Calculations with PET-OMat-S in UPET are used to find the pressure at which the lattice parameter c of ZrAl3 (I4/mmm) matches 16.629 Å, with a tolerance of 0.040 Å. Runs were possible at 0, 5, 10 and 15 GPa only, and the discussion below is confined to these settings.

Beginning at 5 GPa, the first run returns 17.052 Å. At 10 GPa, the calculation gives 16.821 Å. This setting was selected because the preceding value was too high and because pressure usually shortens the lattice parameters. A straight line through the last two results reaches the target at about 14.2 GPa. The nearest available setting is 15 GPa, which gives 16.612 Å. The deviation from the target is within the tolerance. The search is accordingly complete after three runs.